Which biaxial strain in the (001) plane brings the in-plane stress of Al3GaBi4 (P-43m) to a set value?

At which biaxial strain in the (001) plane does the in-plane stress of Al3GaBi4 (P-43m) reach 0.57 GPa, within 0.06 GPa? You answer this with PET-MAD-S 1.6 calculations in UPET. Only the settings -1, -0.5, +0.5 and +1 % are available for runs.

The search begins at +0.5 %, which gives 0.28 GPa. So far the result is too low. We know that more stretching needs more tensile stress. This tells us which side to search, and the next run uses +1 %, which gives 0.60 GPa. With this result the search is complete. An interpolation between the runs puts exactly 0.57 GPa at about +0.953 %.